### Finding a crystal with a target density among crystals of space group I-4m2

We search 13 crystals of space group I-4m2 for a density of 7.7 g/cm³, allowing 0.2 g/cm³. The density of each candidate is computed separately with PBEsol in VASP. The following table gives the known mean atomic mass for all candidates.

| candidate | mean atomic mass (u) |
|---|---|
| AlCoNiCu | 52 |
| CaMnIrP2 | 70 |
| GaSi | 49 |
| ZrNiRuSi2 | 61 |
| Al5In2N7 | 33 |
| MgZn2O3 | 34 |
| Na2MnNiO4 | 28 |
| YTaSiGeO8 | 42 |
| CoNiCu2 | 61 |
| ZnCd2Te2Se | 104 |
| Al5Sb2P3 | 47 |
| SrNiCuAs2 | 72 |
| WMoGe | 117 |

Candidates are chosen using a trend seen in earlier results for crystals of space group I-4m2. Those with a higher mean atomic mass mostly show a higher density. We begin with WMoGe, which gives 11.7 g/cm³. To bring the value down, the next candidate has a lower mean atomic mass. This is CaMnIrP2 at 70 u, giving 7.7 g/cm³. That meets the target of 7.7 g/cm³ within the tolerance. The search ends here, after two runs.